# Search among films with (001) faces that contain tellurium for a target electron affinity

Among 11 films with (001) faces that contain tellurium, a crystal with an electron affinity of 3.9 eV, within 0.1 eV, is sought. Calculations with r2SCAN in VASP are carried out for one candidate after another. The crystal structures had been relaxed with PBEsol before these calculations. Values of the band gap from earlier calculations are given below for all candidates.

| candidate | crystal structure | film | band gap (eV) |
|---|---|---|---|
| PbTe(001) | rock salt | 12.9 Å | 1.3 |
| YbPbTe2(001) | – | 12 Å, Pb at the surface | 0.9 |
| CaTe(001) | rock salt | 15.7 Å | 2.0 |
| YbTe(001) | – | 12 Å, Yb at the surface | 1.8 |
| SnTe2(001) | Pa-3 | 14.9 Å | 0.4 |
| RhAsTe(001) | – | 12 Å, As at the surface | 0.2 |
| SnTe(001) | rock salt | 18.9 Å | 0.4 |
| Rh4As3PTe4(001) | – | 12 Å, P at the surface | 0.2 |
| Rh4SbAs3Te4(001) | – | 12 Å, Sb at the surface | 0.3 |
| Rh4BiAs3Te4(001) | – | 12 Å, Bi at the surface | 0.2 |
| PdPtTe4(001) | P2_1/c | 6.6 Å | 0.3 |

Among films with (001) faces that contain tellurium, a larger band gap has mostly been found together with a smaller electron affinity in earlier results, and the selection was guided accordingly. The first candidate is PbTe(001), and its electron affinity comes out as 3.3 eV. A crystal with a smaller band gap is required, as the last value is too low. YbPbTe2(001), whose band gap is 0.9 eV, yields 3.4 eV. Since the value is too low, a candidate with a smaller band gap is chosen. SnTe2(001) (0.4 eV) gives 3.9 eV. The target 3.9 eV is thereby met, so this crystal was taken as the one looked for.